Question: what strain along [110] under uniaxial stress gives TiSnPb2O6 (Fm-3m) a density of 8.797 g/cm³, within 0.006 g/cm³? The runs below use PBEsol as implemented in Quantum ESPRESSO 7.5. I can run calculations only at the following settings: -1, 0, +1 and +2 %.

I start at 0 % and obtain 8.808 g/cm³.

Result so far: too high. It is known that stretching a crystal usually lowers its density, which points to +1 %. That run gives 8.780 g/cm³. The search ends without a match. Results for 0 % and +1 %, adjacent settings, fall on either side of 8.797 g/cm³, and both are outside the tolerance. 0 % comes closest at 8.808 g/cm³. Interpolating linearly between them, I estimate the target setting at about +0.4 %.